## Picking one of the crystals that contain niobium by its density of states near the Fermi level

Our candidates are 9 crystals that contain niobium. The goal is a density of states near the Fermi level of 0.363 states/eV per atom, within 0.020 states/eV per atom. Each calculation uses PBEsol in CP2K 2026.2 and covers one crystal. The geometry of each crystal was relaxed earlier, using rev-vdW-DF2. The mean atomic mass is already known for every candidate. Here it is:

```
candidate,structure,mean atomic mass (u)
ZrNbVS6,P3m1,47
NbReSe2S2,P3m1,84
NbWSe4,P-6m2,99
NbVTe2Se2,P-6m2,93
NbSi3Ge2C2,P3m1,43
NbReTe2S2,P-6m2,100
NbFeSe4,P2/m,77
Nb2Te2SeS,P3m1,92
NbPtS4,P2/m,69
```

Among crystals that contain niobium, a higher mean atomic mass mostly goes with a higher density of states near the Fermi level, according to earlier results. That helps us pick the next candidate.

1. We start with ZrNbVS6. The result is 0.430 states/eV per atom.
2. Too high. The next candidate should have a lower mean atomic mass. We choose NbSi3Ge2C2, whose mean atomic mass is 43 u, and get 0.375 states/eV per atom.

So the search ends here, after two runs. This is the crystal we wanted.